Calculations with r2SCAN in VASP 6.6.1 are used to find the pressure at which the lattice parameter c of HfRhGe (P-62m) equals 3.8762 Å within 0.0020 Å. Runs are restricted to 0, 2, 4, 6 and 8 GPa, and the search is confined to these settings.

Starting at 0 GPa, the result is 3.9132 Å. It is known that pressure usually shortens the lattice parameters. Because the current value is too high, the next run used 2 GPa and obtained 3.9005 Å. A straight line through the last two runs reaches the target at about 5.8 GPa. The nearest available setting, 6 GPa, gives 3.8768 Å. This is within the tolerance. The search is complete after three runs.